The task: find the biaxial strain in the (0001) plane at which SiC (P6_3mc) has a density of 2.96 g/cm³, give or take 0.01 g/cm³. Calculations with revPBE, run in GPAW, will answer it. Keep in mind that runs can only be done at the following settings: 0, +1.5, +3 and +4.5 %.

Our first try is at 0 %, and it gives 3.12 g/cm³. So far the value is too high. Since stretching a crystal usually lowers its density, the next setting should lie on the side this points to, so we try +3 %. It gives 2.96 g/cm³. That is within the tolerance of the target, so the search is finished.